Which of 12 crystals that contain gallium has a minimum direct gap of 1.5 eV, within 0.1 eV? We calculate the minimum direct gap for one candidate at a time, using PBEsol in VASP 6.6.1. The relaxation of the structures was done beforehand, with PBE.

Below is the known mean atomic mass for each candidate.

| candidate | structure | mean atomic mass (u) |
|---|---|---|
| Na2LiGa3Se3S3 | P31m | 49.60 |
| Sc2GaInO6 | Cm | 37.04 |
| LiGaAsCl | I2_12_12_1 | 46.76 |
| GaIn3O6 | R3 | 51.02 |
| Sc4AlGaN6 | C2 | 30.05 |
| ScGa2InN4 | R3m | 44.41 |
| Al3GaIn4S12 | R3 | 49.73 |
| GaAuS3 | C2/c | 72.57 |
| AlGa5N6 | P3m1 | 38.30 |
| GaIn2BP4 | Pm | 54.26 |
| GaInTeSe | C2 | 97.78 |
| ScAlGa6O12 | P1 | 34.11 |

I used a trend from earlier results for crystals that contain gallium. In these, a higher mean atomic mass mostly comes with a smaller minimum direct gap.

1. Our first candidate is Al3GaIn4S12, with a calculated minimum direct gap of 1.0 eV.
2. The value is too low, so the next crystal needs a lower mean atomic mass. We try Sc2GaInO6 (37.04 u) and get 3.1 eV.
3. We draw a straight line through the last two results. It meets the target at a mean atomic mass of about 46.71 u. The nearest remaining crystal is LiGaAsCl (46.76 u). Its result is 1.1 eV.
4. From the last two results, a straight line suggests a mean atomic mass near 44.82 u. We take ScGa2InN4, whose mean atomic mass is 44.41 u. The result is 1.5 eV.

The value is close enough to 1.5 eV. This crystal is the answer.